The target was a density of 6.25 g/cm³ for ZrTi3NbN5 (I4mm), within 0.02 g/cm³, reached by varying the biaxial strain in the (001) plane. The calculations used r2SCAN in VASP. Runs were possible only at -1.2, 0, +1.2 and +2.4 %.

A first calculation at 0 % returned 6.36 g/cm³. The last value came out too high. As stretching a crystal usually lowers its density, the appropriate side was clear, and +1.2 % produced 6.24 g/cm³.

This was close enough to 6.25 g/cm³ to end the search. In total it took two runs. Between the runs, 6.25 g/cm³ itself corresponded to about +1.10 %, by interpolation.